Target: formation energy equal to -0.477 eV/atom within 0.100 eV/atom, among 13 crystals of space group Imm2. Method MACE-MPA-0, code MACE, one candidate per run. Each candidate already has a calculated mean nearest-neighbour distance from earlier work. These are the values:

```
candidate     mean nearest-neighbour distance (Å)
Zn2CoTe3                                     2.59
TaNbP2                                       2.52
YScAl2O6                                     1.95
Ga5SbP4                                      2.41
ZnAl2In2CdO8                                 2.00
Si9Sn5                                       2.50
SrTiAl2O6                                    1.92
LuYIn2O6                                     2.15
YTaW2Mo2                                     2.83
Cd3Se2S                                      2.62
CaMgCuO3                                     2.00
Co2NiCu2                                     2.47
BaSrRu2O6                                    2.14
```

Among crystals of space group Imm2, a larger mean nearest-neighbour distance has mostly gone with a higher formation energy in earlier results, so the search uses that.

First candidate: BaSrRu2O6, with a formation energy of -1.879 eV/atom. Since the value is too low, a larger mean nearest-neighbour distance is needed. Zn2CoTe3, with 2.59 Å, gives -0.241 eV/atom. Linear estimate from the last two points: mean nearest-neighbour distance about 2.53 Å. Nearest candidate left: TaNbP2 at 2.52 Å. Result: -0.927 eV/atom. Result after three runs: no hit. Based on the values so far and the search rule, the crystal being sought should have a mean nearest-neighbour distance between 2.52 Å and 2.59 Å, but none of the untried candidates falls in that range. Closest was Zn2CoTe3 at -0.241 eV/atom.